# A target substitution energy among point defects in crystals that contain carbon

We're looking through 10 point defects in crystals that contain carbon for a substitution energy of -3.346 eV, with a tolerance of 0.100 eV. The substitution energy of each candidate is calculated with PET-MAD-S 1.6 in UPET as we go. So we start from what earlier calculations give for the change in volume per atom of each candidate:

| candidate | crystal structure | defect | change in volume (%) |
|---|---|---|---|
| HfTa2C3 | Immm | Nb-doped, cell of 30 atoms | 0.0 |
| Ti3CN2 | P-3m1 | Zr-doped, cell of 24 atoms | 2.4 |
| Hf3TiC4 | Pm-3m | B-doped, cell of 32 atoms | 0.7 |
| ZrHf2C3 | P-3m1 | P-doped, cell of 24 atoms | 3.2 |
| Nb2C | Pnma | N-doped, cell of 24 atoms | -0.4 |
| TaSiC2 | P6_3mc | Bi-doped, cell of 32 atoms | 4.0 |
| Ta2NbC3 | Immm | Ti-doped, cell of 30 atoms | -0.7 |
| Nb5C2N3 | P-6m2 | Cl-doped, cell of 40 atoms | 1.5 |
| Si3PbC4 | P3m1 | Ga-doped, cell of 32 atoms | -3.2 |
| V2GaC | P6_3/mmc | Al-doped, cell of 32 atoms | 0.0 |

So for point defects in crystals that contain carbon, earlier results say the change in volume per atom and the substitution energy mostly rise together. A larger change in volume per atom tends to mean a higher substitution energy, and we pick on that basis.

1. We start with P-doped ZrHf2C3, whose substitution energy comes out as 0.051 eV.
2. The value is too high. A crystal with a smaller change in volume per atom is taken next, Ti-doped Ta2NbC3 (-0.7 %), and gives -0.965 eV.
3. The result exceeds the target, and the search turns to a smaller change in volume per atom. The choice is Ga-doped Si3PbC4, at -3.2 %, which yields -3.328 eV.

Here we have it: this crystal is the one we wanted.